### Share of In replaced by Ga required for a target volume per atom of In4SbP3 (P-43m)

Calculations with LDA in VASP determine the share of In replaced by Ga at which the volume per atom of In4SbP3 (P-43m) comes to 24.0 Å³, within 0.3 Å³. Settings other than 0, 25, 50, 75 and 100 % are not available.

Starting at 0 % gives 26.9 Å³. Since the first run, at an extreme setting, came out too high, only the settings on one side remain. Setting 50 % follows and gives 24.1 Å³. The result is within the tolerance, so the search stops here, after two runs.